# Finding the pressure that gives Hf (hcp) a chosen density

The question is which pressure gives Hf (hcp) a density of 14.80 g/cm³, with a tolerance of 0.03 g/cm³. Runs with LDA in GPAW settle it. We can run the calculation only at 0, 1.5, 3, 4.5 and 6 GPa.

We begin at 6 GPa and obtain 14.86 g/cm³.

So far the value is too high. Given that pressure raises the density, the search turns to 3 GPa, where the calculation yields 14.53 g/cm³.

The results at 3 GPa and 6 GPa bracket the target. We therefore calculate at 4.5 GPa, between them, and find 14.70 g/cm³.

Between the neighbouring settings 4.5 GPa and 6 GPa the result passes the target of 14.80 g/cm³, but neither of them lands within the tolerance. The nearest result belongs to 6 GPa and equals 14.86 g/cm³. A straight line through both results meets the target at roughly 5.4 GPa.